Tuning the lattice parameter a of CaS (rock salt) through the share of Ca replaced by Pb

The target is a lattice parameter a of 5.843 Å for CaS (rock salt). A deviation of up to 0.010 Å is acceptable. We change the share of Ca replaced by Pb and calculate with PBEsol in VASP. Keep in mind that only a few settings are available. They are 0, 25, 50, 75 and 100 %.

We begin at 50 %. The first run gives 5.786 Å. The target is higher than this. With only one run, the direction is unknown. So we also calculate at 25 %, which yields 5.717 Å. The last two runs define a straight line. That line hits the target near 71 %. We run at 75 %, the nearest setting, and obtain 5.848 Å. This result is within the tolerance. No more runs are needed.